At what biaxial strain in the (010) plane does the density of Fe3Co8Pd (P2/m) reach 9.049 g/cm³, within 0.010 g/cm³? Calculations with PET-OMat-S in UPET are used to answer this. Calculations are available only at -2, -1, 0, +1 and +2 %.

At 0 %, the first run yields 8.976 g/cm³. It is known that stretching a crystal usually lowers its density. With the value so far too low, the search moves to -2 %, which yields 9.116 g/cm³. A straight line through the two latest runs meets the target at roughly -1.0 %. The next run is therefore at -1 %, the nearest available setting, giving 9.042 g/cm³. With this result inside the tolerance, the search is complete after three runs.

Each run described above appears in the table below, in the order in which it was made.

| strain (%) | density (g/cm³) |
|---|---|
| 0 | 8.976 |
| -2 | 9.116 |
| -1 | 9.042 |